At which pressure does the lattice parameter c of ZrHf (WC type) come to 5.0634 Å, within 0.0030 Å? The question was answered with PBE calculations carried out in Quantum ESPRESSO. Runs are available at 0, 1.5, 3 and 4.5 GPa and at no other settings, which means the setting in question can only be one of these.

A first calculation at 0 GPa yields 5.1240 Å. It is known that pressure usually shortens the lattice parameters. With the current value too high, this pointed the search toward 1.5 GPa, and the run there gave 5.1032 Å. From a straight line through the last two runs, the target should be reached at about 4.4 GPa. The next run is therefore made at 4.5 GPa, the nearest setting available, and gives 5.0648 Å. Since the value is within the tolerance, the search ends at this run, having used three runs in total.